This brief seeks the biaxial strain in the (001) plane that brings the density of LaHg (CsCl type) to 9.49 g/cm³ within 0.01 g/cm³, using r2SCAN in the unnamed plane-wave code. No settings other than -1.5, 0, +1.5 and +3 % are available for calculation.

Starting at +3 % gives 9.40 g/cm³. The value so far is too low. Since stretching a crystal usually lowers its density, the next setting is 0 %, which gives 9.49 g/cm³. This is within the tolerance, so the search ends.